Finding the strain along [0001] under uniaxial stress that gives ScInN2 (R-3m) the wanted mean nearest-neighbour distance

For ScInN2 (R-3m), the strain along [0001] under uniaxial stress is varied until the mean nearest-neighbour distance is 2.261 Å within 0.001 Å. Each run is a PBEsol calculation in VASP 6.6.1. Possible settings: -0.8, 0, +0.8 and +1.6 % only.

Starting at 0 %: 2.264 Å. Stretching a crystal usually moves its atoms apart. With the current value too high, that points to -0.8 %, which gives 2.261 Å. Close enough to 2.261 Å, and the search stops here.